# Searching among crystals of four elements for a crystal with a chosen formation energy

The search covers 13 crystals of four elements and looks for a formation energy of -0.9641 eV/atom, allowing 0.0400 eV/atom. Candidates are calculated singly with PET-OMat-S+D3(BJ), using UPET 0.3.1.

The following table lists the known mean atomic mass of each candidate.

| candidate | mean atomic mass (u) |
|---|---|
| AlGa3In2N6 (Cm) | 46 |
| YScB2S6 (R-3) | 35 |
| TaCu3Te3Se (R3m) | 104 |
| Sc2Al2InN5 (R-3m) | 33 |
| Y2Sc3AlN6 (C2) | 35 |
| ZnHgTeSe (Pmm2) | 118 |
| YScGa2N4 (I-4) | 41 |
| InBi3Te3Se3 (R3m) | 136 |
| AlGaIn2Te4 (P3m1) | 105 |
| Na6AsPS8 (P-4) | 31 |
| YAlGa2N4 (Pm) | 39 |
| AlIn3Sb3P (R3m) | 96 |
| Cd6TeSe2S3 (P31m) | 88 |

For crystals of four elements, a higher mean atomic mass has mostly been found together with a higher formation energy in earlier results. The search uses this to decide which candidate to calculate next.

The search starts with TaCu3Te3Se, and the calculation gives -0.2310 eV/atom. This is too high, so the next candidate should have a lower mean atomic mass. The choice is AlGa3In2N6, whose mean atomic mass is 46 u, and it gives -0.5277 eV/atom. Since the result lies above the target, a crystal with a lower mean atomic mass is taken next: Na6AsPS8, at 31 u, which gives -0.9589 eV/atom. Since the result lies within the tolerance around the target of -0.9641 eV/atom, this crystal is the one sought, and the search is complete.